We look for a crystal with an effective electron mass of 0.31 mₑ, give or take 0.01 mₑ, among 9 crystals that contain nitrogen. The effective electron mass is computed for one candidate after another, with PBEsol in Elk. Before these calculations, all structures were relaxed with PBE.

We already have the minimum direct gap for all candidates from earlier calculations. Here they are:

<table>
<tr><th>candidate</th><th>minimum direct gap (eV)</th></tr>
<tr><td>AlN (wurtzite)</td><td>3.949</td></tr>
<tr><td>B2PN (P3m1)</td><td>0.885</td></tr>
<tr><td>ScInN2 (P4/mmm)</td><td>0.613</td></tr>
<tr><td>YInN2 (P4/nmm)</td><td>0.730</td></tr>
<tr><td>ScInN2 (P4/nmm)</td><td>0.574</td></tr>
<tr><td>CaMgHN (I4_1md)</td><td>1.658</td></tr>
<tr><td>Be2InN2Cl (P-6m2)</td><td>0.766</td></tr>
<tr><td>B2PN (P-4m2)</td><td>0.357</td></tr>
<tr><td>Ca2NF (P-3m1)</td><td>1.561</td></tr>
</table>

In earlier results for crystals that contain nitrogen, the ones whose minimum direct gap is larger mostly have an effective electron mass that is larger, so the minimum direct gap is a useful guide here.

1. The search begins with CaMgHN. Its effective electron mass is 0.72 mₑ.
2. Being too high, this points towards a smaller minimum direct gap. The candidate B2PN (P-4m2), with a minimum direct gap of 0.357 eV, gives 0.26 mₑ.
3. From a straight line through the last two results, the target lies at a minimum direct gap of about 0.498 eV. The best match left is ScInN2 (P4/nmm), with 0.574 eV, and it gives 0.31 mₑ.

That matches the target of 0.31 mₑ, and the search ends after three runs.